# Crystals that contain zirconium selected by their band gap

The aim is to find, among 12 crystals that contain zirconium, a crystal with a band gap of 6.023 eV, allowing 0.200 eV. Calculations with GLLB-SC in GPAW are done for one candidate after another. The crystal structures entering these calculations had been relaxed with r2SCAN+D3(BJ) in a prior step.

Each candidate's mean atomic mass, known beforehand, appears in the table below.

| candidate | mean atomic mass (u) |
|---|---|
| Zr3Se2S4 (P-1) | 62 |
| ZrCl4 (P2/c) | 47 |
| ZrSn2S6 (C2/m) | 58 |
| ZrGeTe4 (Cmc2_1) | 112 |
| ZrSn2Se3S3 (Cm) | 74 |
| ZrHfCl8 (P-1) | 55 |
| ZrSeS (C2/m) | 67 |
| ZrHfTiS6 (R3) | 57 |
| ZrHf2SeS5 (P3m1) | 76 |
| ZrI4 (P2/c) | 120 |
| Zr2PtS6 (P-31m) | 63 |
| ZrHf4Se10 (C2/m) | 106 |

The choice of candidates is guided by earlier results for crystals that contain zirconium, in which a higher mean atomic mass usually came with a smaller band gap. The first candidate is ZrHfTiS6, and its band gap comes out as 1.342 eV. Since the value is too low, we move to a crystal with a lower mean atomic mass, namely ZrCl4 at 47 u. Its result is 5.973 eV. That crystal meets the target within the tolerance, so the search concludes here, having taken two runs.